Biaxial strain in the (001) plane as a control on the volume per atom of CsK3Cl4 (Pm-3m)

We sought the biaxial strain in the (001) plane at which the volume per atom of CsK3Cl4 (Pm-3m) reached 35.7 Å³ to within 0.1 Å³, using PBE calculations in CP2K. The available runs covered -1.6, -0.8, 0, +0.8 and +1.6 % and no other settings.

A first run at 0 % gave 36.6 Å³. So far the value had been too high. As stretching a crystal usually gives it more volume, the search continued at -0.8 %, where the result was 36.1 Å³. From a straight line through the last two points, the target lay at about -1.44 %. The run at -1.6 %, the nearest setting, gave 35.6 Å³. This was within the tolerance, and the search ended after three runs.